# Adjusting the in-plane stress of Si2Ge3SnN8 (Imm2) by biaxial strain in the (001) plane

For Si2Ge3SnN8 (Imm2), the task is to locate the biaxial strain in the (001) plane that gives an in-plane stress of 3.24 GPa, with a tolerance of 0.70 GPa. The runs are done with PET-OMat-S in UPET. The calculations can only be run at the following settings: -2, -1, +1 and +2 %.

We start at -2 % and obtain -7.64 GPa. Our current result is too low. We know from physics that more stretching needs more tensile stress. This points to -1 % as the next setting, and the calculation gives -3.69 GPa.

The linear estimate from the last two runs is about +0.8 %. The nearest available setting is +1 %, and there the value is 3.59 GPa. This is within the tolerance of the target, so the search ends here.